Which of 14 crystals of three elements has a band gap of 5.6 eV, to within 0.2 eV? To answer this, the band gap is calculated candidate by candidate with DD-RSH-CAM, using VASP 6.6.1. The structures used here were not relaxed in the present calculations but had previously been relaxed with r2SCAN.

For every candidate the mean atomic mass is known in advance, and it is given in the table below.

| candidate | structure | mean atomic mass (u) |
|---|---|---|
| BaMoO4 | I4_1/a | 49.55 |
| BaTiO3 | R3m | 46.64 |
| Ba2SeS | R-3m | 96.42 |
| Si5SnN8 | Pm | 26.51 |
| Li9SbAs2 | Immm | 27.84 |
| SrCa2As2 | P-3m1 | 63.52 |
| Ta3NbO10 | P1 | 56.84 |
| HfSnO4 | Cmmm | 60.20 |
| KTaO3 | cubic perovskite | 53.61 |
| Cd4TeSe3 | P-43m | 101.77 |
| AlCuTe2 | I-42d | 86.43 |
| GaAl3N4 | P-43m | 25.84 |
| Zr3HfO8 | I-42m | 48.35 |
| Ca2ZnO3 | P-3m1 | 32.26 |

Since earlier results for crystals of three elements show a smaller band gap mostly accompanying a higher mean atomic mass, this relation serves as a guide in the search.

The search starts with BaTiO3, whose band gap is calculated to be 5.1 eV.

This is too low, so the next candidate should have a lower mean atomic mass. We choose Li9SbAs2, whose mean atomic mass is 27.84 u, and obtain 1.7 eV.

For Li9SbAs2 the result departs from the target instead of approaching it, so the mean atomic mass cannot be all that matters. The search goes on from here. Since the result lies below the target, we turn to a crystal with a lower mean atomic mass, namely GaAl3N4 at 25.84 u. It gives 5.4 eV.

That agrees with the target of 5.6 eV closely enough, so this is the crystal in question, and the search stops.